## Crystals of space group Pm-3m selected by transverse speed of sound

Among 12 crystals of space group Pm-3m, one with a transverse speed of sound of 3.03 km/s within 0.10 km/s is sought. Candidates are calculated one after another using PBEsol in the unnamed code.

Values of mean nearest-neighbour distance for the candidates, obtained in earlier calculations, are collected in the table below.

| candidate | mean nearest-neighbour distance (Å) |
|---|---|
| Ca3NbO4 | 2.3131 |
| Y3GaO | 2.5135 |
| BaB6 | 1.9340 |
| Ca3TaO4 | 2.3062 |
| Cd4SO3 | 2.4463 |
| Ca3VO4 | 2.3140 |
| Ba3ZnO | 2.9072 |
| Ba3MgO | 2.9764 |
| Ba3GaO | 2.8954 |
| La4SeS3 | 2.9313 |
| TaO | 2.0955 |
| La3GaO | 2.6750 |

Among crystals of space group Pm-3m, a larger mean nearest-neighbour distance has in earlier results mostly gone together with a lower transverse speed of sound, and the selection follows this relation. The initial calculation, for La3GaO, yields 2.33 km/s. A result below the target calls for a crystal with a smaller mean nearest-neighbour distance. The next candidate, Y3GaO (2.5135 Å), gives 3.04 km/s. This crystal thus meets the target of 3.03 km/s within the tolerance and ends the search after two runs.